Among 12 crystals that contain gold, a crystal with a formation energy of −0.206 eV/atom, within 0.020 eV/atom, was sought. The formation energy was calculated for one candidate at a time with WC in Quantum ESPRESSO. The table below lists the volume per atom of each candidate as known from earlier calculations.

| candidate | volume per atom (Å³) |
|---|---|
| In2Ni2Au (P3m1) | 16.62 |
| AuPd2Sn (P4/mmm) | 16.64 |
| AlInAu6 (P4/mmm) | 17.31 |
| Ga2Au (antifluorite) | 18.87 |
| LiMgAuSn (F-43m) | 18.23 |
| In2AuPd2 (P3m1) | 18.96 |
| ZnAu (CsCl type) | 15.36 |
| LaAu2 (P6/mmm) | 23.41 |
| In2Au (antifluorite) | 23.44 |
| MnAu (CsCl type) | 15.87 |
| In2Cu2Au (P3m1) | 17.49 |
| Au3Pd5 (I4/mmm) | 15.57 |

Among crystals that contain gold, a larger volume per atom has mostly gone with a lower formation energy in earlier results, and the selection was made accordingly.

1. The search starts with Ga2Au, which gives −0.244 eV/atom.
2. The result is too low. The next candidate, LiMgAuSn, has a smaller volume per atom (18.23 Å³) and gives −0.448 eV/atom.
3. The result for LiMgAuSn moved away from the target, contrary to the rule of thumb, so the volume per atom alone does not determine the outcome. The search was continued. Since the value falls short of the target, ZnAu was taken next because of its smaller volume per atom of 15.36 Å³. The result is −0.216 eV/atom.

ZnAu yields −0.216 eV/atom and thus reaches the target of −0.206 eV/atom after three runs.